Debye temperature of crystals of space group P-3m1 that contain selenium: search for a set value

Task: among 13 crystals of space group P-3m1 that contain selenium, find one with a Debye temperature of 228.9 K (tolerance 8.0 K). Method: PET-OMat-S, in UPET, one candidate per run. The volume per atom of each candidate is known from earlier calculations:

\begin{tabular}{lr}
\hline
candidate & volume per atom (Å³) \\
\hline
MnCrSe2 & 18.866 \\
Ge2SnTe2Se & 27.346 \\
Ge3SeS2 & 20.969 \\
Cd3SeS2 & 21.784 \\
Ca3SeS2 & 24.403 \\
Pb6SeS5 & 27.531 \\
MgPb2Te2Se & 30.628 \\
Sr3SeS2 & 28.988 \\
SnPb2Te2Se & 32.775 \\
Pb3SeS2 & 28.020 \\
Sn3SeS2 & 25.903 \\
TiWSe2 & 16.892 \\
MgZn2Se2S & 19.006 \\
\hline
\end{tabular}

Earlier results for crystals of space group P-3m1 that contain selenium show that those with a larger volume per atom mostly have a lower Debye temperature. This guides the choice among the candidates.

1. Run 1, Ge3SeS2: 320.8 K.
2. The result exceeds the target. Next: Ge2SnTe2Se, whose volume per atom is larger (27.346 Å³). Result: 229.4 K.

The result matches the target 228.9 K, so this is the crystal looked for. The search stops after two runs.